The following question is considered: which of 12 crystals that contain lithium has a minimum direct gap of 2.896 eV, within 0.100 eV? The minimum direct gap is obtained with PBEsol in VASP 6.6.1, one candidate after another. From earlier calculations, the mean nearest-neighbour distance is known for each of the candidates. The table below gives these values.

```
candidate,mean nearest-neighbour distance (Å)
LiTaTe2 (P6_3/mmc),2.805
NaLiP2Se4 (Cm),2.366
Li2TlSb (Heusler),3.008
LiNbAlBiO6 (Pm),1.928
Li2NbSbO6 (P4/m),2.045
Li4SiGeS6 (P1),2.219
Na2LiS3 (Amm2),2.444
LiAuF6 (R-3),1.932
Li2ZnGeO4 (C2/m),1.969
Li2NbPO6 (R3),1.805
KLiO (I4/mmm),2.091
Li4PbN2 (I4_1/amd),2.055
```

The choice is guided by a trend seen in earlier results for crystals that contain lithium: among them, a larger mean nearest-neighbour distance mostly goes with a smaller minimum direct gap.

1. A value of 3.396 eV results for Li2NbPO6, the first candidate.
2. The value is too high. The next candidate is therefore Li2ZnGeO4, whose mean nearest-neighbour distance is larger, at 1.969 Å, and for which 2.836 eV is obtained.

This crystal is therefore the one that was sought, and the search ends.